This search looks for the biaxial strain in the (0001) plane giving LiBiO3 (R-3c) a volume per atom of 12.288 Å³, with a tolerance of 0.030 Å³. Each run is a PBE calculation in VASP. Only -2, -1, 0, +1 and +2 % are on offer as run settings.

We begin at 0 %, which gives 12.430 Å³. -2 % was chosen next because stretching a crystal usually gives it more volume and the last value was too high. It comes out at 12.157 Å³. By a linear estimate the target sits at about -1.0 %, so the next run is at the nearest available setting, -1 %. Result: 12.293 Å³. That is within the tolerance of the target, so the search stops here after three runs.